At which biaxial strain in the (001) plane does the mean nearest-neighbour distance of HfSi (Pnma) reach 2.579 Å, within 0.001 Å? Calculations with PBEsol in GPAW answer this. For this question the available settings are 0, +0.5, +1 and +1.5 %, and the answer must be drawn from among them.

A first calculation at 0 % yields 2.573 Å.

It helps here to recall that stretching a crystal usually moves its atoms apart. The value obtained so far is too low, so the next run uses +0.5 %, on the side this indicates, and yields 2.576 Å.

The last two runs, joined by a straight line, point to roughly +1.00 %. At +1 %, the nearest available setting, the result is 2.579 Å.

That is within the tolerance, and the search stops here.